I want to know at which shear strain between [0001] and [1-100] the band gap of GaN (wurtzite) reaches 3.40 eV, within 0.01 eV. I answer this with DD-r2SCANH calculations in VASP 6.6.1. I used structures relaxed with r2SCAN as input for these calculations. The available runs cover 0, +1.5, +3 and +4.5 % and nothing in between.

Starting at 0 %, I obtain 3.55 eV.

My first run used a setting at one end of the available range, and the value came out too high. That left only the settings on one side. I ran +3 % next, and it gave 3.47 eV.

From a straight line through the last two runs I expect the target near +5.6 %, so I go to +4.5 %, the closest available. The result is 3.41 eV.

This lies close enough to the target of 3.40 eV, and I stopped after three runs.